**Locating the strain along [111] under uniaxial stress that gives Ba2ZrMoO6 (Fm-3m) a chosen mean nearest-neighbour distance**

Calculations with PBEsol, run in VASP 6.6.1, are used to find the strain along [111] under uniaxial stress at which Ba2ZrMoO6 (Fm-3m) has a mean nearest-neighbour distance of 2.177 Å to within 0.001 Å. The choice of setting is confined to -3.6, -2.4, -1.2 and 0 %.

At 0 %, the first result is 2.192 Å.

Because stretching a crystal usually moves its atoms apart, a value that is too high points towards −2.4 %. That setting yields 2.177 Å.

That meets the target of 2.177 Å within the tolerance, and the search stops after two runs.